### Band gap among crystals of space group Cmm2

We seek, among 8 crystals of space group Cmm2, a crystal whose band gap is 0.8 eV to within 0.1 eV. Each candidate is calculated in turn using PBEsol in CP2K 2026.2. For each candidate, the volume per atom from earlier calculations is:

```
candidate	volume per atom (Å³)
V2MoO8	13.1
GaIn3Sb2P2	28.9
Nb2MoO8	14.1
ZnCd3Se2S2	25.4
HfGe2SnO8	11.1
NbMo	16.5
WMoO6	13.9
WMoSi2Ge2	14.4
```

For crystals of space group Cmm2, earlier results indicate that the band gap is mostly smaller where the volume per atom is larger. The choice of candidates follows this trend.

For WMoSi2Ge2, the first candidate, the calculation gives 0.0 eV. This is too low, so a crystal with a smaller volume per atom is tried next: HfGe2SnO8, whose volume per atom is 11.1 Å³. It gives 1.4 eV. The line through the two most recent results reaches the target near a volume per atom of 12.5 Å³. We take V2MoO8 (13.1 Å³) and obtain 0.8 eV. This crystal is the one sought, and the search ends.